Here the question is which of 10 films that contain lithium reaches a work function of 3.64 eV, within 0.08 eV. The candidates are calculated with PBEsol in Quantum ESPRESSO 7.5, one at a time. Each candidate's mean nearest-neighbour distance has been calculated before, and the values are summarised below.

```
candidate        crystal structure                     film  mean nearest-neighbour distance (Å)
Li2CdAg4Pb(110)                  –   9 Å, Pb at the surface                                2.762
LiAl2Rh(110)               Heusler                   10.6 Å                                2.537
LiC6(10-10)                 P6/mmm                   11.2 Å                                1.510
Li3Cd(110)                   Fm-3m                    7.0 Å                                2.755
Li2GaPd(110)                 F-43m                    8.5 Å                                2.531
LiMgSn(110)           half-Heusler                    4.5 Å                                2.830
CaLi2(100)                  I4/mmm                    9.5 Å                                3.175
LiSc5Al3(10-10)                  –  13 Å, Li at the surface                                2.837
Li2CrF6(100)              P4_2/mnm                    9.1 Å                                1.808
LiZn2CdPt4(110)                  –   8 Å, Li at the surface                                2.600
```

Among films that contain lithium, earlier results show a general pattern: where the mean nearest-neighbour distance is larger, the work function is mostly smaller. This helps guide the search.

1. For the first candidate, LiZn2CdPt4(110), the work function is 4.43 eV.
2. This is too high, so a crystal with a larger mean nearest-neighbour distance comes next: LiSc5Al3(10-10), with 2.837 Å. It gives 3.82 eV.
3. Too high. CaLi2(100), with a larger mean nearest-neighbour distance of 3.175 Å, comes next. It yields 3.01 eV.

After three runs, it is worth taking stock. The rule behind the search, together with the values computed so far, places the wanted mean nearest-neighbour distance between 2.837 Å and 3.175 Å. None of the candidates left to try has a value in that interval, so the search stops at this point. Of the crystals computed, LiSc5Al3(10-10) came closest, at 3.82 eV.